Searching crystals that contain lanthanum for a specified effective electron mass

Among 10 crystals that contain lanthanum, one with an effective electron mass of 0.7 mₑ to within 0.1 mₑ is sought. Candidates are calculated one after another, using PBEsol in Quantum ESPRESSO 7.5.

The band gap of each candidate is known from earlier calculations and is listed below.

\begin{tabular}{lr}
\hline
candidate & band gap (eV) \\
\hline
La2YScO6 (P2\_1/c) & 4.22 \\
LiLa4AuO8 (Cmmm) & 1.76 \\
KLaZr2O6 (I-42m) & 3.73 \\
LaSb5O12 (R-3m) & 3.19 \\
LaAl2BiO6 (P4\_2/mcm) & 2.85 \\
RbLaO2 (R-3m) & 3.36 \\
LaYIn2O6 (P4/mmm) & 1.60 \\
LaYIn2O6 (P3m1) & 1.50 \\
LaYAl2O6 (Fm-3m) & 3.06 \\
La4Cu2AgAuSe8 (P2) & 0.94 \\
\hline
\end{tabular}

Earlier results for crystals that contain lanthanum show that those with a larger band gap mostly have a larger effective electron mass. This guides the choice of candidates.

The search begins with LiLa4AuO8, which gives 1.3 mₑ.

The result is too high. The next candidate therefore has a smaller band gap: La4Cu2AgAuSe8, at 0.94 eV, which gives 0.4 mₑ.

The last two results, taken on a straight line, reach the target at a band gap of approximately 1.21 eV. The candidate closest to this value is LaYIn2O6 (P3m1) (1.50 eV), for which the result is 0.3 mₑ.

For LaYIn2O6 (P3m1), the result departs from the target instead of approaching it. This indicates that the band gap does not account for everything. The search continues nonetheless. With the value too low, the next choice is LaYIn2O6 (P4/mmm), whose band gap of 1.60 eV is larger. The calculation gives 0.6 mₑ.

The result agrees with the target of 0.7 mₑ within the tolerance, and this crystal is therefore the one that was sought.